# Identifying a crystal with a specified bulk modulus among crystals of space group P2/m

The aim is to find which of 8 crystals of space group P2/m has a bulk modulus of 50 GPa, within 8 GPa. The bulk modulus is calculated for one candidate at a time with PET-OMat-S in UPET 0.3.1.

Values of the volume per atom from earlier calculations are available for the candidates and are summarised below.

| candidate | volume per atom (Å³) |
|---|---|
| FeNi2 | 11.08 |
| Y4Sc3AlN8 | 12.77 |
| WMo3N4 | 10.08 |
| NiPdRu2Si8 | 15.01 |
| LaAlInAu3 | 21.53 |
| TaW7 | 16.38 |
| Ti3NbAl6Ni2 | 14.99 |
| BaNiPdAs2 | 21.72 |

Earlier results for crystals of space group P2/m show that those with a larger volume per atom mostly have a lower bulk modulus. This was used to guide the choice. The first candidate is NiPdRu2Si8, with a bulk modulus of 150 GPa. Because the result is too high, BaNiPdAs2 is calculated next, as its volume per atom of 21.72 Å³ is larger. It gives 50 GPa. This crystal is therefore the one that was looked for.